Finding the biaxial strain in the (0001) plane that gives AlP (NiAs type) the wanted mean nearest-neighbour distance

The question was at which biaxial strain in the (0001) plane the mean nearest-neighbour distance of AlP (NiAs type) comes to 2.511 Å, within 0.001 Å. I answered it by calculations with LDA in GPAW 26.7.0. The calculations can only be carried out at -0.5, 0, +0.5 and +1 %, so the answer is limited to these settings.

At +0.5 %, the first calculation gave 2.506 Å. With the result too low, I relied on the fact that stretching a crystal usually moves its atoms apart. That points towards +1 %, which gave 2.511 Å. As this is within the tolerance, no further runs were needed. The search took two runs in total.